**Searching crystals that contain cobalt for a target mean nearest-neighbour distance**

The aim is to find, among 10 crystals that contain cobalt, a crystal whose mean nearest-neighbour distance is 2.55 Å within 0.01 Å. Each candidate is calculated in turn with rSCAN in VASP 6.6.1. Known for all candidates is the mean atomic mass, listed here:

```
candidate,structure,mean atomic mass (u)
Al2CoCu,P-6m2,44.1
TaMnAlCo,F-43m,80.5
FeCo,CsCl type,57.4
LaCo5,P6/mmm,72.3
NbMnAlCo,F-43m,58.4
MnCo2Pb,Heusler,95.0
Fe3Co2Pt,P-3m1,80.1
AlCo,CsCl type,43.0
VMnAlCo,F-43m,47.9
Al2CoNi,P4/mmm,42.9
```

Among crystals that contain cobalt, a higher mean atomic mass mostly goes with a larger mean nearest-neighbour distance, according to earlier results. The choice of candidate follows this.

The search starts with VMnAlCo, which gives 2.46 Å.

That lies below the target. Choosing a higher mean atomic mass leads to LaCo5, at 72.3 u, which gives 2.51 Å.

A linear estimate puts the target near a mean atomic mass of 91.8 u, so MnCo2Pb, the nearest remaining at 95.0 u, comes next. The result is 2.62 Å.

The last two results, joined by a straight line, suggest a mean atomic mass of about 80.6 u. Among the remaining crystals, TaMnAlCo at 80.5 u is closest. It gives 2.55 Å.

Its result matches the target of 2.55 Å within the tolerance, and the search stops after four runs.